## Biaxial strain in the (001) plane and the mean nearest-neighbour distance of Be2GeSnAs4 (I-4)

For Be2GeSnAs4 (I-4), we look for the biaxial strain in the (001) plane at which the mean nearest-neighbour distance equals 2.334 Å within a tolerance of 0.002 Å. The answer is found by running mBEEF calculations in VASP at several settings. The settings available for runs are -1, 0, +1 and +2 %, and each run uses exactly one of them.

Starting at 0 %, the value obtained is 2.325 Å. The value so far was too low, and since stretching a crystal usually moves its atoms apart, the search moved to +2 %, which gave 2.346 Å.

Drawing a straight line through the two most recent results puts the target at about +0.9 %. The closest setting that can be used is +1 %, which gives 2.335 Å. The result falls within the tolerance around the target 2.334 Å, which ended the search after three runs.